### Worked example: searching crystals of three elements for a target band gap

Let us find, among 11 crystals of three elements, one whose band gap is 1.15 eV within 0.20 eV. We calculate the candidates one by one with LDA in GPAW 26.7.0. Keep in mind that the geometries come from an earlier relaxation with r2SCAN. The candidates and their known mean atomic mass are as follows.

| candidate | structure | mean atomic mass (u) |
|---|---|---|
| Al3GaSe6 | Cm | 62.45 |
| Si3SnO8 | Immm | 27.58 |
| Na3InF6 | Fm-3m | 29.78 |
| Ba4Ti3O10 | Cmce | 50.17 |
| TaNbAs4 | Cm | 95.59 |
| InCuAg | P-6m2 | 95.41 |
| Zr2InC | P6_3/mmc | 77.32 |
| GaMo2C | P6_3/mmc | 68.41 |
| BeSO4 | F-43m | 17.51 |
| Al3InN4 | Pm | 31.47 |
| TiTaO4 | I-4m2 | 48.80 |

To choose the next candidate, we use a trend from earlier results for crystals of three elements: where the mean atomic mass is higher, the band gap is mostly smaller. Starting with Al3InN4, we get 2.15 eV. That's above the target. Next is Ba4Ti3O10, whose mean atomic mass is higher at 50.17 u, and it gives 1.85 eV. Drawing a straight line through the last two points, we expect the target near a mean atomic mass of 93.80 u. The closest candidate left is InCuAg, at 95.41 u. Its result is 0.00 eV. A straight line through the last two results puts the target at a mean atomic mass of about 67.29 u. Of the remaining candidates, GaMo2C comes nearest (68.41 u), and it gives 0.00 eV. This is too low, so a crystal with a lower mean atomic mass is chosen next: Al3GaSe6, with a mean atomic mass of 62.45 u. It gives 0.76 eV. The search ends without finding a suitable crystal. By our rule and the values computed so far, the mean atomic mass should lie between 50.17 u and 62.45 u, yet none of the remaining candidates falls there. The closest result was for Al3GaSe6, which gave 0.76 eV.